Tuning the density of Ru (hcp) through the pressure

The task is to find the pressure at which Ru (hcp) has a density of 12.79 g/cm³, to within 0.03 g/cm³, using calculations with PET-OMat-S in UPET. The calculations in this exercise can only be run at the following settings: 0, 4, 8 and 16 GPa.

At 0 GPa, where we start, the calculation gives 12.19 g/cm³. Our current result is too low, and we know that pressure raises the density. This tells us which side of the range to search, and the next run, with 4 GPa, gives 12.35 g/cm³.

A straight line through the last two runs reaches the target at about 15.0 GPa. The nearest available setting is 16 GPa, and it gives 12.80 g/cm³. That is close enough to the target of 12.79 g/cm³, and the search stops after three runs.